Runs with PBE in VASP 6.6.1 search for the thickness of a film with (100) faces that brings the work function of Fe2As (P4/nmm) to 4.525 eV, within 0.005 eV. The available settings are 3.7, 5.5, 7.3 and 9.2 Å, and nothing in between can be run.

The first run, at 9.2 Å, gives 4.571 eV.

Already at an end of the range, the first run gave a value that is too high. That leaves settings on one side only. Next is 7.3 Å, which gives 4.544 eV.

The change helped but did not suffice. At 3.7 Å, further along, the value is 4.462 eV.

Between 3.7 Å and 7.3 Å the value crosses the target. A run at 5.5 Å, which lies between, gives 4.522 eV.

That is within the tolerance of the target, so the search ends.